## Worked example: choosing from crystals of space group P-1 by density

Among 10 crystals of space group P-1, which one has a density equal to 4.003 g/cm³, to within 0.300 g/cm³? We answer this by calculating the density of candidates in turn, using PBEsol in the unnamed code.

We start from the following table, which gives the known mean atomic mass of each candidate.

| candidate | mean atomic mass (u) |
|---|---|
| In2Se3 | 93 |
| C | 12 |
| YAl3N4 | 28 |
| Se | 79 |
| Nb | 93 |
| Al | 27 |
| Na | 23 |
| Rb | 85 |
| Ru | 101 |
| Sn | 119 |

Previous results for crystals of space group P-1 suggest that a higher mean atomic mass generally accompanies a higher density. The choice of candidate is guided by this. The search opens with Nb, which gives 8.806 g/cm³. Since the value is too high, we choose Al, with a lower mean atomic mass of 27 u, and obtain 2.702 g/cm³. That is too low, so we turn to a crystal with a higher mean atomic mass: YAl3N4, whose mean atomic mass is 28 u. It gives 3.991 g/cm³. This crystal is therefore the one we wanted, found after three runs.